A scan over the biaxial strain in the (100) plane to reach a wanted band gap for Ge4Sn4Te7Se (Cm)

Using VASP with r2SCAN, we search for the biaxial strain in the (100) plane at which Ge4Sn4Te7Se (Cm) has a band gap of 0.382 eV, to within 0.010 eV. Runs can be done at -2.25, -1.5, -0.75 and 0 %, but not at any setting in between or beyond.

Our starting point is 0 %, which gives 0.440 eV. The first run used the setting at one end of the range, and its value came out too high. That leaves only settings on one side, so the next run uses -1.5 %. It gives 0.306 eV.

Drawing a straight line through the last two points puts the target near -0.65 %, so we run at -0.75 %, the closest setting available, and get 0.381 eV. This lies within the tolerance, and we stop here after three runs.